For CuBSe2 (I-42d), the strain along [110] under uniaxial stress is to be found at which the minimum direct gap equals 1.19 eV within 0.01 eV. To this end, a series of calculations is performed in the unnamed code with PBEsol. Runs were possible at -3, -1.5, 0, +1.5 and +3 % only, and the discussion below is confined to these settings.

The first calculation, at 0 %, gives 1.35 eV.

The result is too high. Since one run alone does not indicate the direction in which to proceed, a further calculation follows at +3 %, which yields 1.19 eV.

This lies within the tolerance, and the search therefore ends after two runs.